The aim is to find the biaxial strain in the (0001) plane at which TiSe2 (CdI2 type) has an in-plane stress of 1.829 GPa, to within 0.200 GPa. I use PBE+D3(BJ) in VASP. The settings I can compute are limited to -1.5, -0.75, +0.75 and +1.5 %.

Starting at +0.75 %, I get 0.985 GPa.

My current result is too low, and more stretching needs more tensile stress. I therefore chose +1.5 % and obtained 1.943 GPa.

The value is close enough to 1.829 GPa, so I end the search after two runs.

Between the runs, an interpolation puts the exact value of 1.829 GPa at about +1.411 %.